The goal is an in-plane stress of 3.135 GPa for CdNi2O4 (spinel), within 0.300 GPa. The setting varied is the biaxial strain in the (110) plane. Calculations use PBEsol in VASP 6.6.1. Runs are possible only at the following settings: -1.5, -0.75, +0.75 and +1.5 %.

The starting setting is −0.75 %. The calculated value there is −1.577 GPa. The value so far is too low. Since more stretching needs more tensile stress, the next setting is taken from the side this points to. That setting is +0.75 %. It gives 1.552 GPa.

A straight line through the last two runs reaches the target at about +1.51 %. The nearest available setting is +1.5 %. The run at +1.5 % gives 3.090 GPa. This value lies within the tolerance. The search is complete after three runs.

The following table summarizes every run. Rows follow the order in which the runs were made.

| strain (%) | in-plane stress (GPa) |
|---|---|
| −0.75 | −1.577 |
| 0.75 | 1.552 |
| 1.5 | 3.090 |